A density of 5.84 g/cm³, within 0.07 g/cm³, is wanted from one of 10 crystals that contain tellurium. Calculations with HSE06 in the unnamed code test the candidates one after another. We already have the mean atomic mass for all candidates. The table lists it.

\begin{tabular}{lrr}
\hline
candidate & structure & mean atomic mass (u) \\
\hline
CdAu2PbTeS3 & Cm & 117 \\
AlGaTe5 & I-4 & 105 \\
GaTe & rock salt & 99 \\
HgTe & zinc blende & 164 \\
GeSn2Te2Se2 & C2/m & 103 \\
NiTeSe & P3m1 & 88 \\
ZnTe & R3m & 96 \\
GaAgTe2 & I-42d & 108 \\
Mg3CdTe4 & P-43m & 87 \\
Cu2HgSiTeSeS2 & Cm & 78 \\
\hline
\end{tabular}

Earlier results for crystals that contain tellurium link the two properties: a higher mean atomic mass usually means a higher density. We use this to choose.

AlGaTe5 is tried first. Its density is 5.34 g/cm³. The result falls short of the target, so a higher mean atomic mass is needed. CdAu2PbTeS3 has 117 u and gives 7.21 g/cm³. A linear estimate from the last two points gives a mean atomic mass of about 108 u. Of those left, GaAgTe2 comes nearest, with 108 u. It gives 5.82 g/cm³. That matches the target of 5.84 g/cm³. The search ends here.